Using optB86b-vdW in VASP, I calculate the ionisation energy of 8 films that contain cadmium one by one until one comes to 6.31 eV, within 0.05 eV. Before these calculations, I relaxed the crystal structures with a different method, PBEsol. From earlier calculations I already know the band gap of every candidate:

| candidate | crystal structure | film | band gap (eV) |
|---|---|---|---|
| ZnCd4Se2S3(100) | Imm2 | 6.2 Å | 1.7 |
| Cd2SeS(11-20) | P3m1 | 8.4 Å | 1.7 |
| HgCdTe2(11-20) | P3m1 | 4.6 Å | 1.8 |
| CdPbSeS(11-20) | R3m | 8.2 Å | 1.2 |
| MgCd2S3(11-20) | P3m1 | 8.2 Å | 2.1 |
| CdPbTe2(11-20) | R-3m | 8.8 Å | 0.5 |
| ZnCdSeS(11-20) | R3m | 12.0 Å | 1.4 |
| CaCd2Sb2(10-11) | P-3m1 | 14.2 Å | 0.4 |

In earlier results for films that contain cadmium, the band gap and the ionisation energy mostly rise together: a larger band gap usually means a higher ionisation energy. I let this guide the search.

I begin the search with HgCdTe2(11-20) and obtain 5.44 eV. Since the value is too low, I move to MgCd2S3(11-20), whose band gap is larger at 2.1 eV. The result is 6.29 eV. It matches the target of 6.31 eV within the tolerance, so this is the crystal I was looking for.